# Tuning the transverse strain of TiMn2 (P6_3/mmc) by strain along [1-100] under uniaxial stress

To find the strain along [1-100] under uniaxial stress at which the transverse strain of TiMn2 (P6_3/mmc) comes to −0.6 % within 0.1 %, we ran PET-OMAD-S calculations in UPET. The possible settings were -3, -1.5, +1.5 and +3 %, and runs were restricted to these.

The first run, at −1.5 %, gave 0.6 %.

Because a crystal that is stretched in one direction usually shrinks across it and the last result was too high, the next setting followed directly: +1.5 %. Its run gave −0.6 %.

The search ended at +1.5 %, where the value of −0.6 % met the target.